# Finding the biaxial strain in the (11-20) plane that gives ZnS (wurtzite) the wanted band gap

For ZnS (wurtzite), the biaxial strain in the (11-20) plane is varied until the band gap is 2.266 eV within 0.005 eV. Each run is a rev-vdW-DF2 calculation in VASP. The crystal structures had been relaxed with PBEsol before these calculations. The settings open to us are limited to -3, -2, -1 and 0 %.

Run one is at 0 % and gives 2.202 eV. Result too low at the extreme setting used first. Only one side is left to try, starting with -1 %: 2.241 eV. Drawing a straight line through the last two results puts the target near -1.6 %. Next run at -2 %, the nearest available, gives 2.266 eV. Close enough to 2.266 eV, and the search stops here.